This section identifies a crystal among 10 point defects in crystals that contain magnesium whose maximum gap near the Fermi level equals 0.44 eV within 0.08 eV. Each candidate is calculated in turn with PBE in SIESTA 5.4.2. For each candidate, the change in volume per atom is known from earlier calculations, as the following table shows.

```
candidate,crystal structure,defect,change in volume (%)
NaLaMg4Bi4,P2/m,6.25% Te,0.0
Mg4SiGeO8,P3m1,"Sb-doped, cell of 28 atoms",6.7
MgZnSe2,P6_3mc,25% Cu,-1.0
BaMg2Bi2,P-3m1,8.33% Sn,-0.3
KMgF3,cubic perovskite,12.5% Bi,9.4
Mg6ZnO7,R-3m,4.76% N,0.8
SrMg2Bi2,P-3m1,8.33% Sn,-0.4
MgZnO2,P3m1,12.5% Ga,1.1
Mg2SiSnN4,I-4,25% S,18.6
MgZn3O4,P3m1,8.33% In,3.0
```

Among point defects in crystals that contain magnesium, earlier results indicate that the change in volume per atom and the maximum gap near the Fermi level mostly rise together, with a larger change in volume per atom pointing to a larger maximum gap near the Fermi level. This guides the search.

For NaLaMg4Bi4 with 6.25% Te, the first candidate, the calculation gives 0.55 eV.

A smaller change in volume per atom should lower the result, so we calculate SrMg2Bi2 with 8.33% Sn, with -0.4 %, and find 0.41 eV.

This crystal fulfils the criterion, which concludes the search.